This entry identifies which of 9 crystals that contain gallium has a shear modulus of 25 GPa, within 1 GPa. It calculates the shear modulus for one candidate at a time with PET-OMat-S in UPET. The table below lists the mean nearest-neighbour distance for each candidate, taken from earlier calculations.

```
candidate	mean nearest-neighbour distance (Å)
AlGa2In3Te6 (Cm)	2.979
Sc4GaN5 (R-3m)	2.230
LiGaSi (half-Heusler)	2.545
Al4Ga2Sb3As3 (Pm)	2.553
Ga2In2SbAs2P (Pmm2)	2.544
Ga3In2BSb6 (Pmm2)	2.594
HfCrGa4 (Pmmm)	2.633
BaGa2B2 (I4/mmm)	2.461
AlGaIn2Sb2As2 (Pm)	2.607
```

The search relies on a trend from earlier results for crystals that contain gallium: where the mean nearest-neighbour distance is larger, the shear modulus is mostly lower.

The first candidate is Ga2In2SbAs2P. Its shear modulus is 29 GPa. That is too high, so the next candidate has a larger mean nearest-neighbour distance: Al4Ga2Sb3As3, with a mean nearest-neighbour distance of 2.553 Å. It gives 32 GPa. Against the rule of thumb, Al4Ga2Sb3As3 lands further from the target. The mean nearest-neighbour distance is not all that counts. Since the value lies above the target, the search picks AlGaIn2Sb2As2, whose mean nearest-neighbour distance of 2.607 Å is larger. It gives 25 GPa. After three runs, AlGaIn2Sb2As2 reaches the target with a value of 25 GPa.